We are looking among 12 crystals that contain strontium for one with a mean nearest-neighbour distance of 2.144 Å, give or take 0.040 Å. Candidates are calculated one by one with PBEsol in VASP.

Each candidate's mean atomic mass is known beforehand and is listed here.

| candidate | mean atomic mass (u) |
|---|---|
| Sr3As4 (Fdd2) | 80.36 |
| SrSc2HfO6 (R32) | 45.20 |
| SrLaCuBO5 (P4bm) | 42.32 |
| SrInCdSb2 (P3m1) | 111.67 |
| Sr3SeS2 (P-3m1) | 67.66 |
| Sr4Se3S (Pm-3m) | 77.43 |
| SrZn2As2 (P4/nmm) | 73.64 |
| Sr5Mg (R32) | 77.07 |
| Sr4CaO5 (I4/m) | 47.06 |
| SrS (rock salt) | 59.84 |
| BaSrZrNbO6 (Pmmm) | 50.51 |
| BaSr3O4 (Pm-3m) | 58.02 |

Earlier results for crystals that contain strontium show that a higher mean atomic mass mostly goes with a larger mean nearest-neighbour distance. We use that to guide the choice.

The first candidate is Sr4CaO5, and its mean nearest-neighbour distance comes out at 2.481 Å.

Above target, so on to SrLaCuBO5, where the mean atomic mass is lower (42.32 u). It gives 1.834 Å.

From the last two runs, a linear estimate suggests a mean atomic mass near 44.59 u. SrSc2HfO6 is closest among the rest at 45.20 u, and it comes out at 2.036 Å.

That wraps up the search. Going by the results so far and the rule we used to guide it, the crystal we want should have a mean atomic mass between 45.20 u and 47.06 u, but none of the untried candidates falls in that range. The closest result was SrSc2HfO6's, at 2.036 Å.